Using LAMMPS 22 Jul 2025 at the rigid-ion Morse level, we looked for a crystal among 12 crystals that contain oxygen whose elastic constant C33 is 181 GPa, within 5 GPa, one calculation at a time.

The table gives the volume per atom of each candidate, taken from earlier calculations.

| candidate | structure | volume per atom (Å³) |
|---|---|---|
| Mg4SiSnO8 | P3m1 | 11.66 |
| CaZrAl2O6 | P4/mmm | 9.82 |
| Ba4SrO5 | I4/m | 20.04 |
| Mg4ZnO5 | I4/m | 9.43 |
| ScAlO3 | R3c | 10.04 |
| ZrMnO3 | R3c | 12.36 |
| MgCo3O4 | P4/mmm | 9.54 |
| MgO | P4_2/mnm | 12.61 |
| ZrO2 | I4_1/amd | 14.25 |
| BaZrFe2O6 | P4/mmm | 11.53 |
| Nd2TiZnO6 | P4/mmm | 12.32 |
| Sr4CaO5 | I4/m | 16.31 |

The choice is guided by earlier results for crystals that contain oxygen: in these, a larger volume per atom usually comes with a lower elastic constant C33. For ScAlO3, the first candidate, the elastic constant C33 is 302 GPa. The value is too high, so the next candidate, Sr4CaO5, has a larger volume per atom (16.31 Å³). It yields 182 GPa. This is the crystal sought, so the search ends here.